Which biaxial strain in the (001) plane sets the in-plane stress of Ge3SnO8 (C2/m) to a given value

Calculations with PBE in VASP were used to find the biaxial strain in the (001) plane at which the in-plane stress of Ge3SnO8 (C2/m) is 2.46 GPa, within 0.30 GPa. There are no runs outside -1, -0.5, +0.5 and +1 %, so intermediate settings cannot be checked.

Starting at +0.5 % gives 1.62 GPa. The last value is too low, and more stretching needs more tensile stress. The next setting is therefore +1 %, with a result of 3.23 GPa. Between +0.5 % and +1 % there is no other available setting, and the target, 2.46 GPa, lies between their results without either one being within the tolerance. +1 % comes closest with 3.23 GPa. Interpolating linearly gives roughly +0.76 % for the target.